The goal is an effective hole mass of 3.90 mₑ for SnPbO2 (single layer), give or take 0.02 mₑ. The question is what strain along the line at right angles to a shortest lattice vector under uniaxial stress gets there. We use MS2 calculations in VASP to find out. The crystal structures were relaxed beforehand with a different method, PBE. Runs were possible at a fixed set of settings only. These were 0, +0.5, +1 and +2 %.

We start at 0 %. The result is 3.85 mₑ.

With +0.5 %, the value is 3.89 mₑ. This setting comes next because the first run, at one end of the range, gave a value that was too low. Only one side was left to try. That is within the tolerance, and the search ends.